## Search over pressure for a given lattice parameter c in NiSi3P4 (I-42m)

At which pressure does the lattice parameter c of NiSi3P4 (I-42m) reach 10.3790 Å, within 0.0090 Å? This is answered with PBE calculations in CP2K. Calculations can be carried out only at the following settings: 0, 2, 4 and 6 GPa.

Starting at 0 GPa, the result is 10.4410 Å. So far the result is too high, and pressure usually shortens the lattice parameters. This points to 4 GPa as the next setting, which yields 10.3198 Å. Using a straight line through the last two runs, the estimate is about 2.0 GPa. The nearest setting, 2 GPa, yields 10.3778 Å. Here the result falls within the tolerance, which concludes the search.